Here the task is to find, among 11 films with (10-11) faces, a crystal whose surface energy is 0.5 J/m², with a tolerance of 0.1 J/m². Each candidate is calculated separately with SevenNet-0, running SevenNet 0.13.0.

From earlier calculations I already know the mean nearest-neighbour distance of each candidate:

| candidate | crystal structure | film | mean nearest-neighbour distance (Å) |
|---|---|---|---|
| Ta2VN3(10-11) | P-62m | 9.6 Å | 1.96 |
| ZrB2(10-11) | P6/mmm | 6.5 Å | 2.01 |
| IrTe2(10-11) | CdI2 type | 8.6 Å | 2.63 |
| Sc2O3(10-11) | P-3m1 | 10.3 Å | 2.00 |
| ZrGe2O6(10-11) | P-31m | 12.4 Å | 1.89 |
| AlCu4(10-11) | R-3m | 9.0 Å | 2.48 |
| TaN(10-11) | P-62m | 7.3 Å | 2.05 |
| LaCu2(10-11) | P6/mmm | 13.2 Å | 2.66 |
| Al4Cd(10-11) | R-3m | 10.0 Å | 2.79 |
| In2O3(10-11) | R-3c | 4.6 Å | 2.08 |
| TiB2(10-11) | P6/mmm | 10.1 Å | 1.92 |

Among films with (10-11) faces, a larger mean nearest-neighbour distance has mostly gone with a lower surface energy in earlier results, so I let that steer the search.

To begin, I calculate In2O3(10-11) and obtain a surface energy of 1.0 J/m². Since the value lies above the target, I choose a crystal with a larger mean nearest-neighbour distance. This is AlCu4(10-11) (2.48 Å), which gives 1.2 J/m². With AlCu4(10-11) the value went the wrong way, contrary to the rule of thumb. Clearly the mean nearest-neighbour distance does not decide everything, and the search continues. Since the value lies above the target, I choose a crystal with a larger mean nearest-neighbour distance. This is Al4Cd(10-11) (2.79 Å), which gives 0.5 J/m². That is within the tolerance, so this is the crystal I was looking for.